The question is which of 13 crystals that contain gallium reaches a longitudinal speed of sound of 4.4 km/s, give or take 0.2 km/s. Each candidate gets its own PET-MAD-S 1.6 calculation in UPET 0.3.1. Let's start from what we have: the mean nearest-neighbour distance of every candidate, known from earlier calculations.

| candidate | structure | mean nearest-neighbour distance (Å) |
|---|---|---|
| Sc2AlGa3In2N8 | C2/m | 2.14 |
| GaInTlSb3 | Imm2 | 2.77 |
| Ga5In3C6 | Pm | 2.04 |
| Al3GaSbAs3 | R3m | 2.50 |
| Y4GaN5 | R-3m | 2.37 |
| GaAl3N4 | Pm | 1.89 |
| Ga2CS | P3m1 | 2.07 |
| GaIn2Sb2N | P3m1 | 2.42 |
| GaCuSe2 | P-4m2 | 2.41 |
| Ga2In4Sb3As2P | C2 | 2.55 |
| Ga3In2N5 | C2 | 1.99 |
| Al4Ga2In2As5N3 | Pm | 2.13 |
| ScGaSb2 | R-3m | 2.90 |

Here's a helpful pattern: among crystals that contain gallium, the mean nearest-neighbour distance and the longitudinal speed of sound tend to move in opposite directions. A larger mean nearest-neighbour distance mostly means a lower longitudinal speed of sound. We begin with GaInTlSb3 and get a longitudinal speed of sound of 3.4 km/s. Too low. Next is Ga2In4Sb3As2P, whose mean nearest-neighbour distance is smaller at 2.55 Å, and it gives 4.0 km/s. A straight line through the last two results puts the target at a mean nearest-neighbour distance of about 2.40 Å. The closest remaining candidate is GaCuSe2, at 2.41 Å, and it gives 4.3 km/s. So the search stops here: this crystal is the one, found after three runs.